Finding the biaxial strain in the (0001) plane at which GaInAsP (P3m1) reaches a target minimum direct gap

The minimum direct gap of GaInAsP (P3m1) is to reach 0.427 eV, within 0.010 eV, by a suitable choice of biaxial strain in the (0001) plane. Calculations with r2SCAN+D3(BJ) in VASP find it. The available settings are limited to 0, +1, +2 and +3 %.

A first run at +1 % yields 0.500 eV. The value is above the target, but one point gives no direction. A second run at +3 % gives 0.340 eV.

The last two runs, joined by a straight line, meet the target at about +1.9 %. At +2 %, the nearest setting, the result is 0.422 eV. This lies within the tolerance, so the search ends after three runs.